Search over volume per atom for a specified pressure of Zr (diamond)

At what volume per atom does Zr (diamond) have a pressure of -0.4 GPa, within 0.2 GPa? This is determined by calculation, using BLYP in the unnamed code. Calculations can only be run at the following settings: 31.046, 32.396, 33.746, 35.094, 36.445 and 37.795 Å³.

The first run, at 31.046 Å³, gives 2.8 GPa.

The result stands too high, and a smaller volume means a higher pressure. On that basis 32.396 Å³ is chosen next and gives 1.2 GPa.

A straight line through the last two runs suggests 33.7 Å³. The nearest setting that can be used is 33.746 Å³, giving 0.0 GPa.

The change was in the right direction but insufficient, so we went on to 35.094 Å³, which gives -1.0 GPa.

The bracketing settings 33.746 Å³ and 35.094 Å³ are neighbours, and neither brings the result within tolerance of the target, which is -0.4 GPa. Of the two, 33.746 Å³ is closer, at 0.0 GPa. A linear fit between them meets the target at approximately 34.3 Å³.